## Finding among crystals of space group I4/mcm a crystal with a target maximum zone-centre phonon frequency without LO shift

Using PET-MAD-S 1.6 in UPET 0.3.1, we calculated the maximum zone-centre phonon frequency without LO shift of one candidate at a time, looking among 13 crystals of space group I4/mcm for a value of 416.26 cm⁻¹ within 90.00 cm⁻¹. We already had the mean atomic mass for all candidates, as shown in the table.

```
candidate  mean atomic mass (u)
ZnPbSe2                   107.6
KInTe2                    102.3
GaHgTe2                   131.4
RbInTe2                   113.9
ZnPbTe2                   131.9
Li2Au                      70.3
RbN3                       31.9
NaN3                       16.3
KHBr2                      50.0
ZnPbS2                     84.2
KHCl2                      27.8
Hf2Rh                     153.3
Al5Pd                      40.2
```

Among crystals of space group I4/mcm, earlier results showed that the maximum zone-centre phonon frequency without LO shift was mostly lower where the mean atomic mass was higher. The search followed this trend. Starting with NaN3, we found a maximum zone-centre phonon frequency without LO shift of 2364.90 cm⁻¹. Since the last result was too high, a candidate with a higher mean atomic mass was taken. For GaHgTe2 (131.4 u), 221.67 cm⁻¹ was obtained. According to a straight line through the two latest points, the target corresponded to a mean atomic mass near 120.9 u. We chose RbInTe2, whose mean atomic mass of 113.9 u came closest, and obtained 185.04 cm⁻¹. The rule of thumb failed for RbInTe2, whose result moved away from the target. Since mean atomic mass evidently did not settle the matter alone, we carried on. Since the value was below the target, the search moved to a lower mean atomic mass with KInTe2, at 102.3 u, which gave 185.47 cm⁻¹. The value lay below the target, so the search moved to a lower mean atomic mass. For ZnPbS2, with 84.2 u, the calculation gave 322.11 cm⁻¹. The linear estimate from the last two runs was a mean atomic mass of about 71.7 u. Among the crystals left, Li2Au, at 70.3 u, was nearest, and its calculation gave 358.40 cm⁻¹. This crystal met the target within the tolerance, and the search ended after six runs.